I ask which of 16 crystals of space group P3m1 has a Fermi velocity of 1.97 ×10⁵ m/s, within 0.10 ×10⁵ m/s, and calculate the Fermi velocity one candidate at a time with PBE+D3(BJ) in GPAW. The mean atomic mass is already known for every candidate and is listed below.

| candidate | mean atomic mass (u) |
|---|---|
| AuBiTe2 | 165.29 |
| NbPBr | 67.93 |
| AuBiSe2 | 140.97 |
| YAgNF | 57.45 |
| NbSeS | 67.98 |
| TaSbF | 107.24 |
| SnBiBr | 135.86 |
| TiTeSe | 84.81 |
| VAsCl | 53.77 |
| CoSO | 35.66 |
| NbPI | 83.59 |
| GaAuSe2 | 106.16 |
| Cu2PI | 71.24 |
| AuBiS2 | 117.52 |
| Zn2SbBr | 83.11 |
| GaAuSeS | 94.43 |

Among crystals of space group P3m1, a higher mean atomic mass has mostly gone with a higher Fermi velocity in earlier results, and I rely on this to choose among the candidates. I start with NbPBr, whose Fermi velocity comes out as 2.93 ×10⁵ m/s. Since the value is too high, the next candidate should have a lower mean atomic mass. I take CoSO (35.66 u), which yields 1.94 ×10⁵ m/s. This crystal matches the target of 1.97 ×10⁵ m/s within the tolerance, so it is the one I was looking for. The search took two runs.